A maximum zone-centre phonon frequency without LO shift of 492.3 cm⁻¹, within 30.0 cm⁻¹, is wanted from one of 12 crystals that contain bismuth. Calculations with PBE in VASP test the candidates one after another.

Earlier calculations give the volume per atom of each candidate:

| candidate | structure | volume per atom (Å³) |
|---|---|---|
| LaBi | rock salt | 36.857 |
| K2CuBiBr6 | Fm-3m | 33.706 |
| NaZr2BiO6 | P4mm | 14.723 |
| AlInBi2 | P3m1 | 36.572 |
| Al4BiSb3 | P-4m2 | 30.958 |
| CaBi2O4 | Imma | 17.454 |
| NiBi | NiAs type | 19.889 |
| AuHg2Bi | F-43m | 24.686 |
| Al2GaBiSb4 | P-4m2 | 33.463 |
| BiVO4 | I4_1/a | 13.111 |
| NaBiO2 | R-3m | 15.588 |
| KZr2BiO6 | P4/mmm | 14.366 |

Earlier results for crystals that contain bismuth link the two properties: a larger volume per atom usually means a lower maximum zone-centre phonon frequency without LO shift. We use this to choose.

First comes Al2GaBiSb4, with a result of 303.1 cm⁻¹. This lies below the target. We move to a smaller volume per atom and pick AuHg2Bi (24.686 Å³). It gives 62.1 cm⁻¹. The rule of thumb failed for AuHg2Bi. Its result is further from the target, so volume per atom is not the whole story. The search continues. Since the value is too low, the next candidate has a smaller volume per atom. That is BiVO4, with 13.111 Å³. Its result is 789.2 cm⁻¹. A straight line through the last two results puts the target at a volume per atom of about 17.837 Å³. The closest remaining candidate is CaBi2O4, at 17.454 Å³. It gives 503.5 cm⁻¹. That matches the target of 492.3 cm⁻¹. The search ends here.